## Finding the strain along [0001] under uniaxial stress that gives BaTiB2O6 (R-3) a target band gap

This workflow looks for the strain along [0001] under uniaxial stress that brings the band gap of BaTiB2O6 (R-3) to 2.66 eV, with a tolerance of 0.01 eV. The calculations use PBEsol in Quantum ESPRESSO 7.5. Only the settings 0, +1, +2 and +3 % can be computed.

The first run, at 0 %, gives 2.60 eV. With the first run at the edge of the available settings already too low, the search can only continue in one direction. It proceeds to +1 %, where the result is 2.63 eV. A linear estimate from the last two results places the target near +2.0 %. The next run is therefore at +2 %, the closest setting available, and it gives 2.66 eV. The search is complete after three runs, because this value is within the tolerance.

Each run mentioned above is summarised in the table that follows, in the order it was made.

| strain (%) | band gap (eV) |
|---|---|
| 0 | 2.60 |
| 1 | 2.63 |
| 2 | 2.66 |